A search among crystals that contain gallium for a given formation energy

The aim is to identify, among 9 crystals that contain gallium, one with a formation energy of -0.2458 eV/atom within 0.0200 eV/atom. The candidates are calculated one after the other with PET-MAD-S 1.6 in UPET. The mean atomic mass of each candidate is already known and is listed in the table below.

```
candidate          mean atomic mass (u)
Ga2PN (R3m)                          46
Al3GaInN5 (R3m)                      34
Ga3PN2 (P3m1)                        45
Al2Ga2InN5 (Imm2)                    38
Ga5Sb2AsP2 (Pm)                      73
AlGa2InAs4 (R3m)                     73
CaGa2P2 (R-3m)                       48
AlGa3B2P6 (Cm)                       37
La2ZnGaAg4 (R-3m)                   106
```

The selection makes use of the observation, from earlier results for crystals that contain gallium, that a higher mean atomic mass is mostly accompanied by a higher formation energy. The calculation is first performed for Ga5Sb2AsP2, yielding a formation energy of -0.3320 eV/atom. The value is too low. The next candidate is therefore La2ZnGaAg4, whose mean atomic mass is higher, at 106 u, and for which -0.2418 eV/atom is obtained. The result lies within the tolerance of the target, so this is the crystal that was looked for, and the search is concluded after two runs.